The question here is at which pressure the density of states near the Fermi level of Ti2FeSe2S2 (C2/m) reaches 0.448 states/eV per atom, to within 0.008 states/eV per atom. We answer it with r2SCAN+rVV10 calculations in VASP. Structures were not relaxed in these runs but taken from a prior relaxation with PBEsol. We can run calculations at 0, 5, 10 and 20 GPa and at no other settings.

We start at 20 GPa, which gives 0.386 states/eV per atom.

With the first run at the end of the available range and its result too low, the search can only move one way. Next is 5 GPa, which gives 0.487 states/eV per atom.

A straight line through the last two runs reaches the target at about 10.8 GPa. The nearest available setting is 10 GPa, which gives 0.444 states/eV per atom.

The result lies within the tolerance, which ends the search after three runs.